### Control of the electron affinity of MoS2 (single layer) through the share of Mo replaced by W

Calculations with GPAW 26.7.0 at the PBEsol level were used to find the share of Mo replaced by W for which the electron affinity of MoS2 (single layer) lies within 0.020 eV of 3.811 eV. Only a fixed set of settings could be run, namely 0, 25, 50, 75 and 100 %.

A first run at 75 % resulted in 3.957 eV. Too high a value and no indication of direction led to a second run, at 100 %, which yielded 3.801 eV. Since this value lies within the tolerance, no further runs were needed, and the search took two runs in total. Between the runs, the value of 3.811 eV would be met exactly at roughly 98.4 %.